The goal is a mean nearest-neighbour distance of 2.444 Å, to within 0.010 Å, among 11 crystals that contain sulfur. Candidates are calculated one after another with rev-vdW-DF2 in VASP.

The candidates and their known mean atomic mass:

```
candidate    structure  mean atomic mass (u)
Fe3Cu3Se5S        P3m1                    65
PdGeS3            C2/m                    55
NbW3SeS7            Cm                    79
ReMoS4             R3m                    68
CdMoSO6        P-42_1m                    37
PdPtS4            P2/m                    72
Hf3Te2Se2S2       C2/m                   113
VWMo2S8           Pmm2                    57
Ga2FeS4          P-3m1                    46
InGeBiS4           R3m                    75
Al2SeS2          P-3m1                    39
```

Among crystals that contain sulfur, a higher mean atomic mass has mostly gone with a larger mean nearest-neighbour distance in earlier results, and the search uses this.

The first candidate is PdGeS3, with a mean nearest-neighbour distance of 2.273 Å.

Since that is too low, PdPtS4, with a higher mean atomic mass of 72 u, is next. Result: 2.400 Å.

A straight line through the last two results puts the target at a mean atomic mass of about 78 u. Nearest among the rest is NbW3SeS7 (79 u), which gives 2.429 Å.

The result is below the target. We move to a higher mean atomic mass and take Hf3Te2Se2S2 (113 u), which gives 2.648 Å.

No crystal was found. Judging by the results and the search rule, the mean atomic mass should lie between 79 u and 113 u, yet every remaining candidate falls outside this interval. Closest was NbW3SeS7, with 2.429 Å.